This memo describes a search for the pressure at which ReMoS6 (P4/m) has a density of 4.824 g/cm³, with a tolerance of 0.020 g/cm³. The calculations use SevenNet-l3i5 in SevenNet 0.13.0. Calculations are available only at the following settings: 0, 2, 4, 6 and 8 GPa.

A first calculation at 8 GPa yields 4.962 g/cm³. The value so far is too high. Since pressure raises the density, the next run uses 6 GPa, which gives 4.887 g/cm³.

A linear estimate from the last two runs places the target near 4.3 GPa. The run is therefore made at 4 GPa, the closest available setting, and gives 4.812 g/cm³. This satisfies the tolerance, and the search is concluded.

All runs discussed in the preceding text are summarized in the table below, in order of execution.

| pressure (GPa) | density (g/cm³) |
|---|---|
| 8 | 4.962 |
| 6 | 4.887 |
| 4 | 4.812 |